A surface energy of 3.1 J/m², to within 0.1 J/m², is the aim of a search among 12 films with (10-10) faces. Candidates are calculated one at a time with PBEsol in SIESTA 5.4.2.

Earlier calculations give the following values of the mean nearest-neighbour distance for the candidates.

```
candidate       crystal structure    film  mean nearest-neighbour distance (Å)
NiTe2(10-10)            CdI2 type  13.3 Å                               2.5382
GaInO3(10-10)            P6_3/mmc  11.4 Å                               1.9835
PtBi(10-10)             NiAs type  15.1 Å                               2.7875
CoPdSn2(10-10)              P-3m1   3.4 Å                               2.5503
GeSn(10-10)             NiAs type  13.3 Å                               2.8317
SiC(10-10)              NiAs type   4.9 Å                               1.9810
CuAuSn2(10-10)              P-3m1  14.7 Å                               2.6471
Ti2InN3(10-10)              P-3m1  10.6 Å                               1.9923
NiCu(10-10)                  R-3m   5.7 Å                               2.4041
Li3N(10-10)                P6/mmm  12.5 Å                               2.0303
AlP(10-10)               wurtzite  16.8 Å                               2.3540
KMgSb(10-10)               P6_3mc   8.3 Å                               2.9646
```

For films with (10-10) faces, a larger mean nearest-neighbour distance has mostly been found together with a lower surface energy. The next candidate is chosen on this basis. A surface energy of 0.9 J/m² is obtained for the first candidate, AlP(10-10). This is too low, so a crystal with a smaller mean nearest-neighbour distance is taken next: SiC(10-10), with 1.9810 Å. It gives 3.1 J/m². This crystal is therefore the one sought, and the search is ended.